## The band gap as a criterion for choosing among crystals that contain hydrogen

Among 11 crystals that contain hydrogen, one with a band gap of 6.001 eV, within 0.200 eV, is wanted. Calculations with PBE+D3(BJ) in CP2K 2026.2 treat one candidate at a time. For each candidate, the volume per atom is already known from previous calculations. The table below shows these values.

| candidate | volume per atom (Å³) |
|---|---|
| MgH2O2 (P-3m1) | 8.12 |
| Ag2HN (R3m) | 13.15 |
| Li2HClO (Pnma) | 14.56 |
| Sr4H3F5 (P-43m) | 16.49 |
| Cs2KTeH (P4/mmm) | 37.75 |
| BaCaH4 (Pmn2_1) | 14.94 |
| AlHO2 (Pnnm) | 6.97 |
| CsCaH3 (cubic perovskite) | 19.17 |
| AlHO2 (Pmn2_1) | 7.07 |
| Ca5Ge3H (I4/mcm) | 23.80 |
| MgZnH4O4 (C2/m) | 8.17 |

Among crystals that contain hydrogen, a larger volume per atom has in earlier results mostly gone together with a smaller band gap. The search draws on this tendency.

For Ag2HN, the first candidate, the calculation yields 0.000 eV. Since the value is too low, the next candidate should have a smaller volume per atom. For AlHO2 (Pnnm) (6.97 Å³), the result is 6.142 eV. The tolerance is satisfied. The search ends with this crystal.